The density of BaMo6S8 (R-3) depends on the biaxial strain in the (0001) plane. Runs with PBEsol in VASP are used to find where it comes to 5.74 g/cm³, within 0.02 g/cm³. Runs can only be done at -1.6, -0.8, 0, +0.8 and +1.6 %. Nothing in between is available.

The search begins at 0 %, with a result of 5.67 g/cm³. We know that stretching a crystal usually lowers its density. With the value so far too low, the next setting to try is -0.8 %. It gives 5.75 g/cm³. This lies within the tolerance, and the search ends.